Here the goal is a volume per atom of 10.595 Å³ for LaAlO3 (R-3c), to within 0.010 Å³, by adjusting the pressure. I did the calculations with PBEsol in Quantum ESPRESSO 7.5. I can only run the calculations at 0, 1.5, 3 and 4.5 GPa, so the answer has to come from one of those settings.

My first run was at 0 GPa, which gives 10.830 Å³. At this point the value is too high. Since pressure lowers the volume per atom, I moved to 3 GPa, which gave 10.669 Å³. Fitting a straight line to the last two points puts the target near 4.4 GPa, so I ran the closest available setting, 4.5 GPa, and got 10.594 Å³. That is within the tolerance, so I stopped there.

To sum up, here is each run in the sequence I carried them out:

| pressure (GPa) | volume per atom (Å³) |
|---|---|
| 0 | 10.830 |
| 3 | 10.669 |
| 4.5 | 10.594 |